## Selecting a crystal by its transverse speed of sound from among crystals of two elements

Calculations with MACE-MPA-0 in MACE are used to identify which of 9 crystals of two elements has a transverse speed of sound of 1.43 km/s, to within 0.10 km/s. They are done one candidate at a time.

For all candidates, the mean atomic mass is known in advance:

| candidate | mean atomic mass (u) |
|---|---|
| ScCo5 (P6/mmm) | 56.6 |
| GaP (NiAs type) | 50.3 |
| InSn3 (I-42d) | 117.7 |
| Pd3Ir (Cu3Au type) | 127.9 |
| PtBi (NiAs type) | 202.0 |
| NiRu5 (P-6m2) | 94.0 |
| NbSi2 (I4/mmm) | 49.7 |
| Ni3Pt (Cu3Au type) | 92.8 |
| ZrNb (Cmmm) | 92.1 |

Since earlier results for crystals of two elements show that a higher mean atomic mass mostly comes with a lower transverse speed of sound, the candidates are chosen with this in mind.

Starting with Ni3Pt, the transverse speed of sound is found to be 2.71 km/s. This is too high, so a crystal with a higher mean atomic mass is chosen next: Pd3Ir, with a mean atomic mass of 127.9 u. It gives 2.35 km/s. The result exceeds the target. The next candidate therefore has a higher mean atomic mass: PtBi (202.0 u), which gives 1.38 km/s. Since this is within the tolerance, this crystal is the one that was looked for.